Among 11 crystals of three elements, we seek one with a maximum zone-centre phonon frequency without LO shift of 690 cm⁻¹ to within 10 cm⁻¹, calculating the maximum zone-centre phonon frequency without LO shift with PET-OMat-S in UPET for one candidate at a time.

Earlier calculations provide the bulk modulus for every candidate, as summarised in the following table.

| candidate | structure | bulk modulus (GPa) |
|---|---|---|
| Ca2CdPd | Amm2 | 36 |
| MgNi4Ge | P-6m2 | 150 |
| LaMg2Pd9 | R-3m | 118 |
| WSiGe | Pmmn | 186 |
| ZnCrSe2 | P3m1 | 54 |
| Zr2TaC | P6_3/mmc | 148 |
| ZnIr3N | Pm-3m | 238 |
| ZrNb4N5 | R-3m | 264 |
| In6AsN5 | P31m | 101 |
| TaAlRu2 | Heusler | 233 |
| VCrN2 | P6_3/mmc | 307 |

In the case of crystals of three elements, earlier work shows that a higher bulk modulus is largely associated with a higher maximum zone-centre phonon frequency without LO shift, and the search is steered accordingly.

1. The search starts with TaAlRu2, yielding 294 cm⁻¹.
2. Since the result lies below the target, the next candidate should have a higher bulk modulus. The choice is ZrNb4N5 (264 GPa), giving 509 cm⁻¹.
3. A linear estimate from the last two results suggests that the target corresponds to a bulk modulus near 290 GPa. The nearest remaining candidate is VCrN2, with 307 GPa, which yields 690 cm⁻¹.

As this matches the target within the tolerance, the crystal sought has been found and the search terminates.